Among 8 helium interstitials, a crystal with a defect formation energy of 1.073 eV, within 0.030 eV, is sought. The candidates are calculated individually with PBEsol in GPAW 26.7.0. Previous calculations give the following maximum shifts of a host atom for the candidates.

| candidate | crystal structure | defect | max. shift of a host atom (Å) |
|---|---|---|---|
| Ge5C | P3m1 | He interstitial, cell of 25 atoms | 0.064 |
| Si15Ge | Amm2 | He interstitial, cell of 33 atoms | 0.042 |
| Na2BrN | P-6m2 | He interstitial, cell of 33 atoms | 0.047 |
| Si3GeO8 | Cmmm | He interstitial, cell of 25 atoms | 0.264 |
| MgZnS2 | P-4m2 | He interstitial, +1.5% biaxial strain in the (001) plane, cell of 33 atoms | 0.068 |
| As | R-3m | He interstitial, cell of 33 atoms | 0.166 |
| CaH2 | Pnma | He interstitial, cell of 25 atoms | 0.220 |
| Al2Se3 | Cc | He interstitial, cell of 31 atoms | 0.218 |

Previous calculations on helium interstitials show that a higher defect formation energy is mostly found together with a larger maximum shift of a host atom. The next candidate is chosen with this in mind.

1. The first result, for the He interstitial in Al2Se3, is 0.583 eV.
2. The last value being too low, the He interstitial in Si3GeO8 follows, with a larger maximum shift of a host atom of 0.264 Å. It returns 2.894 eV.
3. A straight line through the last two results puts the target at a maximum shift of a host atom of about 0.228 Å. Of the remaining candidates, the He interstitial in CaH2 comes closest (0.220 Å), and it gives 1.409 eV.

Result: no crystal found. Judging by the results so far and the rule that guided the search, the maximum shift of a host atom of the sought crystal is expected to lie between 0.218 Å and 0.220 Å. No untried candidate lies in this interval. The closest result was 1.409 eV, for the He interstitial in CaH2.